This section determines, by calculation with PBE in VASP 6.6.1, the pressure that gives NiGe (Pnma) a lattice parameter a of 5.36 Å to within 0.01 Å. At settings other than 0, 3, 6 and 9 GPa, no runs could be done.

Starting at 6 GPa, one obtains 5.34 Å.

It is known that pressure usually shortens the lattice parameters. With the current value too low, the search therefore moves to 3 GPa, where the result is 5.37 Å.

The deviation from the target is now within the tolerance, and the search is concluded.

A value of exactly 5.36 Å corresponds, by interpolation, to about 4.00 GPa.